The question is at which share of Si replaced by Sn the volume per atom of Si5GeN8 (Pm) comes to 11.75 Å³, within 0.20 Å³. It is settled by PET-OMAD-S calculations run in UPET. We can run at 0, 20, 60, 80 and 100 %, nothing in between.

The first run, at 60 %, gives 13.69 Å³. Too high, with no direction known from one run. Second run at 20 %: 11.72 Å³. The search ends with this run, as the result lies within the tolerance. Between the runs, exactly 11.75 Å³ corresponds to about 20.6 %.